Among 11 crystals that contain calcium, one with a formation energy of -2.6116 eV/atom, within 0.1000 eV/atom, is sought. Calculations use PBEsol in GPAW, for one candidate at a time.

Earlier calculations give the volume per atom of each candidate. The table lists these values.

```
candidate,structure,volume per atom (Å³)
CaZn2,P6/mmm,20.80
Ca2TaFeO6,P4/mmm,11.75
Ca3WO6,R-3,13.75
CaPtO2,R-3m,14.85
CaTe2,Pa-3,34.65
Ca2ZrHfO6,Fm-3m,13.65
Ca2AsCl,R-3m,25.78
CaHF,half-Heusler,13.11
CaZn2Ga2,P4/nmm,18.59
SrCaScReO6,F-43m,12.47
CaLiSn,P6_3/mmc,25.77
```

The choice follows a trend seen in earlier results for crystals that contain calcium. Those with a larger volume per atom mostly have a higher formation energy.

For Ca2AsCl, the first candidate, the formation energy is -1.6787 eV/atom. This lies above the target. We therefore try CaZn2Ga2, whose volume per atom is smaller, at 18.59 Å³. Its result is -0.3529 eV/atom. The calculation for CaZn2Ga2 moved away from the target. So the rule based on the volume per atom does not always hold. The search proceeds. Since the result is too high, SrCaScReO6 comes next. Its volume per atom of 12.47 Å³ is smaller. The calculation gives -2.7056 eV/atom. This meets the target of -2.6116 eV/atom, so the search ends here.